Progress report: biaxial strain in the (001) plane and the minimum direct gap of GeSnN2 (Ima2)

For GeSnN2 (Ima2), I want to know at which biaxial strain in the (001) plane the minimum direct gap equals 1.989 eV to within 0.005 eV. I run GPAW with GLLB-SC at a series of settings to find out. I did not relax the structures in this step. They come from an earlier relaxation with r2SCAN. I have set up calculations at -2.25, -1.5, -0.75 and 0 % only. Settings between these values are not possible.

My first calculation was at 0 %. The result is 2.078 eV. Since the first value, taken at one end of the available settings, was too high, the remaining candidates all lie on a single side. Next comes -1.5 %, and it gives 2.010 eV. On a linear estimate through the last two runs, the target lies at about -1.96 %. I used -2.25 %, the nearest available, and obtained 1.987 eV. With that, the target of 1.989 eV is met within the tolerance, after three runs in total.